At what pressure would the lattice parameter c of LuGaSn (Imma) reach 8.0101 Å, within 0.0090 Å? Calculations with MACE-MPA-0 in MACE 0.3.16 were used to find out. Only a fixed set of settings was available for the simulations: 0, 1.5, 3 and 4.5 GPa.

The search began at 0 GPa, which gave 8.0299 Å.

The value so far was too high. Since pressure usually shortens the lattice parameters, the next run used 1.5 GPa, which gave 7.9856 Å.

Neither of the two neighbouring settings, 0 GPa and 1.5 GPa, gave a result within the tolerance, even though 8.0101 Å lay between their values. The best of them was 0 GPa, with 8.0299 Å. A straight line between the two results met the target at roughly 0.7 GPa.